Among 15 crystals that contain nitrogen, we looked for a transverse speed of sound of 4.60 km/s to within 0.10 km/s, calculating one candidate at a time with PET-OMat-S+D3(BJ) in UPET.

The table below gives the known mean atomic mass of each candidate.

| candidate | structure | mean atomic mass (u) |
|---|---|---|
| Si3Ge3N8 | R-3m | 29.6 |
| Y2ScInN4 | Cccm | 49.2 |
| Zr2TiZn3N6 | P31m | 42.5 |
| ScAlGaN3 | Imm2 | 30.6 |
| AlGa2BN4 | P-42m | 29.2 |
| Hf3Si3N8 | P-6 | 52.3 |
| Sc5AlN6 | P2/m | 28.0 |
| Sn3N4 | P6_3/m | 58.9 |
| YSc3InN5 | Cm | 40.9 |
| Ga2InN3 | P3m1 | 49.4 |
| YSc2In3N6 | Cm | 50.6 |
| Sc2Al2InN5 | R-3m | 32.9 |
| Sc7InN8 | P2/m | 33.8 |
| ScAl2InN4 | P4/mmm | 33.7 |
| YAlIn2N4 | P1 | 50.2 |

For crystals that contain nitrogen, earlier results indicated that the transverse speed of sound is mostly lower where the mean atomic mass is higher. The choice was guided by this.

1. We started with Si3Ge3N8, which gave 6.20 km/s.
2. This was too high, so a crystal with a higher mean atomic mass came next: Zr2TiZn3N6, whose mean atomic mass is 42.5 u. It gave 3.35 km/s.
3. The last two results, on a straight line, pointed to a mean atomic mass of about 36.8 u. Among those left, Sc7InN8 (33.8 u) was nearest. Its result was 5.43 km/s.
4. Too high. The next candidate, YSc3InN5, had a higher mean atomic mass of 40.9 u and came out at 4.67 km/s.

So this was the crystal in question, found after four runs.